### Searching among crystals of four elements for a given volume per atom

This search looked for a crystal among 11 crystals of four elements with a volume per atom of 14.312 Å³, within 0.600 Å³. The volume per atom was computed one candidate at a time, with BLYP+D3 in SIESTA 5.4.2. The following table lists the candidates with their mean atomic mass, which did not need to be calculated.

| candidate | structure | mean atomic mass (u) |
|---|---|---|
| AlInCu2Te4 | I-4 | 97.4 |
| Cu2ZnSnSe4 | I-4 | 78.4 |
| AlInCu2Se4 | I-4 | 73.1 |
| Al2GaPN2 | Cm | 30.4 |
| ZnCdTeSe | Pmm2 | 96.1 |
| SiGeSnO6 | P1 | 35.0 |
| Zn3CdSeS3 | Cm | 60.5 |
| NaLaMg4Bi4 | P2/m | 109.5 |
| Cs2Au2I3Cl3 | Fmm2 | 114.7 |
| Cd12TeSeS10 | P1 | 78.2 |
| AlInCu2S4 | I-4 | 49.6 |

For crystals of four elements, earlier results had shown that a higher mean atomic mass mostly went with a larger volume per atom. The next candidate was chosen with this in mind.

The search began with Cs2Au2I3Cl3. Its volume per atom came out as 39.993 Å³. Since the result was above the target, I moved to a lower mean atomic mass and took Al2GaPN2 (30.4 u). This gave 13.979 Å³. This identified the crystal that had been sought, so no more candidates were checked.